Among 9 crystals of four elements, we search for one with a minimum direct gap of 2.97 eV within 0.10 eV, calculating each candidate separately with PBE0@PBE in GPAW. The crystal structures used here had previously been relaxed with PBE. We start from the mean atomic mass, which is known for all candidates:

```
candidate    structure  mean atomic mass (u)
GaInAsP           P3m1                    73
BaBPF10          P-62m                    28
Al2GaInSb4       P-4m2                    91
NaLaHf2S6         Amm2                    71
LiAgGeO3          Pmm2                    39
AlAgSeS             Cc                    61
BeCd3Te2Se2       P3m1                    95
Sr2Hf3PbO9      P4/mmm                    71
Mg2Te3C2O3          C2                    50
```

Here we rely on earlier results for crystals of four elements, in which a higher mean atomic mass mostly goes together with a smaller minimum direct gap.

The first candidate is GaInAsP, whose minimum direct gap comes out as 1.36 eV. As the value falls short of the target, the next candidate should have a lower mean atomic mass. This is AlAgSeS, at 61 u, which gives 3.24 eV. Too high, then. Next is NaLaHf2S6, whose mean atomic mass of 71 u is higher, and it yields 3.02 eV. The search ends with NaLaHf2S6 at 3.02 eV, after three runs.